## Step by step: matching a target formation energy among crystals that contain hafnium

Among 11 crystals that contain hafnium, we look for one whose formation energy comes to −1.266 eV/atom, allowing 0.100 eV/atom either way. We calculate the formation energy with PBE in CP2K 2026.2, one crystal at a time. The following table gives one value per candidate: its mean nearest-neighbour distance, as found in earlier calculations.

```
candidate       structure  mean nearest-neighbour distance (Å)
MgHf4Pt              C2/m                                2.942
Zr3HfSe8               P1                                2.679
HfSiGeSnO8           Cmm2                                1.886
HfNb3                P2/m                                2.847
HfO2             I4_1/amd                                2.057
BaSrHfTiO6           Pmm2                                2.137
HfSO         half-Heusler                                2.474
LuHf              WC type                                3.236
Zr2HfTiS8           P-42m                                2.447
HfSiGe3SnP8            Pm                                2.357
RbLaHf2S6          P4/mmm                                2.665
```

Earlier results for crystals that contain hafnium show that those with a larger mean nearest-neighbour distance mostly have a higher formation energy as well. We can use this to guide our choice among the candidates.

We begin the search with RbLaHf2S6. The result is −1.667 eV/atom. Too low, so next comes HfNb3 with a larger mean nearest-neighbour distance of 2.847 Å, giving 0.043 eV/atom. Joining the last two results with a straight line points to a mean nearest-neighbour distance near 2.708 Å. We choose Zr3HfSe8, whose mean nearest-neighbour distance of 2.679 Å is closest, and get −1.259 eV/atom. This lies close enough to −1.266 eV/atom, so the search ends with this crystal after three runs.